## ZnPt (P4/mmm): pressure needed for a chosen mean nearest-neighbour distance

The question is at which pressure the mean nearest-neighbour distance of ZnPt (P4/mmm) comes to 2.623 Å, within 0.002 Å. It is settled by PBEsol calculations run in VASP. Calculations are available at 0, 2.5, 5 and 7.5 GPa and at no other settings.

Run one is at 0 GPa and gives 2.654 Å. Next run: 2.5 GPa, chosen because the value is too high and pressure usually brings the atoms closer together. It gives 2.643 Å. The last two runs give a linear estimate of about 7.0 GPa. Nearest available: 7.5 GPa, with 2.623 Å. Close enough to 2.623 Å, and the search stops here.